## The pressure that gives PHF2 (P2_12_12_1) a chosen volume per atom

The search varies the pressure until the volume per atom of PHF2 (P2_12_12_1) matches 10.94 Å³ within 0.10 Å³, using r2SCAN+D3(BJ) in VASP. Only the settings 0, 1.5, 3 and 6 GPa are available for this search.

Starting at 1.5 GPa, the calculation gives 11.19 Å³. The value so far is too high. Since pressure lowers the volume per atom, the search moves to 3 GPa, which gives 10.56 Å³. The settings 1.5 GPa and 3 GPa are neighbours, and the target of 10.94 Å³ lies between their results, but neither result falls within the tolerance. The closest is 1.5 GPa, with 11.19 Å³. A straight line between the two results reaches the target at about 2.1 GPa.